Using PET-OMAD-S in UPET 0.3.1, we calculate the maximum zone-centre phonon frequency without LO shift of 12 crystals of space group I4/mmm one at a time until one lies within 10.0 cm⁻¹ of 110.0 cm⁻¹.

Known values of the volume per atom from earlier calculations are given for all candidates in the table below.

| candidate | volume per atom (Å³) |
|---|---|
| SrAu2Si2 | 19.4 |
| Nb3Pt4 | 16.3 |
| Sc2InN3 | 11.6 |
| Cu3BrCl2 | 16.6 |
| Lu3InN4 | 12.7 |
| LaScSi | 24.3 |
| Al4Cu | 14.9 |
| LaRu2As2 | 18.3 |
| SnPb4Te5 | 33.0 |
| LaCo2Si2 | 15.5 |
| NbAl2 | 16.2 |
| NaLi2Ga2 | 20.6 |

For crystals of space group I4/mmm, earlier results link a larger volume per atom to a lower maximum zone-centre phonon frequency without LO shift in most cases. The choice of candidates follows this rule.

The first candidate is Cu3BrCl2. Its maximum zone-centre phonon frequency without LO shift comes out as 204.9 cm⁻¹. Since the value is above the target, the next choice is SrAu2Si2, whose volume per atom is larger at 19.4 Å³. The result is 386.6 cm⁻¹. SrAu2Si2 went the wrong way relative to the target. The volume per atom does not tell the whole story, so the search continues. We need a lower value and therefore a larger volume per atom. The next candidate, SnPb4Te5 (33.0 Å³), yields 109.1 cm⁻¹. This crystal is the one that was looked for, and the search ends.